Crystals that contain phosphorus: search for a crystal with the required bulk modulus

This record covers a search among 15 crystals that contain phosphorus for a bulk modulus of 160.74 GPa within 6.00 GPa. The bulk modulus of each candidate was calculated individually, using PBEsol in the unnamed plane-wave code.

From earlier calculations, the formation energy was available for every candidate:

```
candidate      structure  formation energy (eV/atom)
LuPd4P2         P4_2/mnm                     −0.8394
In4AsP3               Cm                     −0.2009
Ti3Mo3P4C2         P-3m1                     −0.6862
Al2In4SbAs4P          P1                     −0.2294
Mg2Ge2As3P            C2                     −0.2468
Ba2Ag2BiP          P-6m2                     −0.6706
NbP               I4_1md                     −1.1081
In4SbAsP2             Cm                     −0.1458
Sr2Au2AsP          P-6m2                     −0.9364
Al6PN5              P31m                     −1.2080
GaIn2As2P          I-4m2                     −0.2241
Al5GaP3N3           P3m1                     −0.6762
Ga6SbP5             P3m1                     −0.3047
Al2Ga4PN5             C2                     −0.6382
AlGa2In3As2P4         Cm                     −0.2883
```

Earlier results for crystals that contain phosphorus showed that those with a higher formation energy mostly had a lower bulk modulus. This trend was used to choose the next candidate.

Run one was done for Al2In4SbAs4P and gave 59.66 GPa.

Since the value fell short of the target, LuPd4P2 was chosen for its lower formation energy of −0.8394 eV/atom. The result was 167.78 GPa.

A straight line through the last two results put the target at a formation energy of about −0.7997 eV/atom. Of the remaining candidates, Ti3Mo3P4C2 came nearest (−0.6862 eV/atom) and gave 214.15 GPa.

Ti3Mo3P4C2 did not follow the rule of thumb: its result moved away from the target. The formation energy alone was therefore not decisive, and further candidates were calculated. With the result too high, the search moved to a higher formation energy: Ga6SbP5 (−0.3047 eV/atom), which gave 75.34 GPa.

A straight-line estimate through the two latest results pointed to a formation energy near −0.5394 eV/atom. Among the candidates left, Al2Ga4PN5 (−0.6382 eV/atom) was closest. Its result was 162.70 GPa.

This crystal matched the requirement, and the search ended after five runs.